Screening of single layers for effective electron mass

Calculations with r2SCAN+rVV10 in VASP, made for one candidate at a time, are used to identify which of 14 single layers has an effective electron mass of 0.69 mₑ, within 0.03 mₑ.

Each candidate's band gap, from earlier calculations, appears in the table below.

```
candidate       band gap (eV)
Bi2Te3                    1.3
GeO                       2.7
GeSnSb4Te8                0.6
Al3In3Te2Se4              1.9
SnSe                      1.4
MgSnP2S6                  2.1
PbBi2Te4                  1.3
SnSe2                     1.1
CrClO                     1.5
NiH2O2                    1.8
InSe                      2.1
SnPS3                     1.9
SnPb3O4                   2.8
AlGa2In3Te2Se4            1.8
```

Earlier results for single layers show that those with a larger band gap mostly have a larger effective electron mass, and this guides the choice.

First in line is SnSe. Its calculated effective electron mass is 0.17 mₑ. Since the result falls short of the target, the next candidate is MgSnP2S6, with a larger band gap of 2.1 eV. Its result is 0.67 mₑ. This crystal is therefore the one sought, and the search ends.